The exercise asked at which strain along [11-20] under uniaxial stress the transverse strain of Ge (P6_3/mmc) reached -0.281 %, within 0.030 %. Calculations with GFN1-xTB in tblite were used to answer it. Only -1, -0.5, +0.5 and +1 % were open to calculation, so the answer had to be chosen from among these values.

We began at -1 % and obtained 0.267 %. At this stage the value was too high. It is known that a crystal that is stretched in one direction usually shrinks across it. The search therefore continued with -0.5 %, and the result was 0.140 %. Drawing a straight line through the last two results, we estimated the target at about +1.16 %. We ran at +1 %, the nearest available setting, and obtained -0.297 %. With the result inside the tolerance around the target of -0.281 %, the search finished after three runs.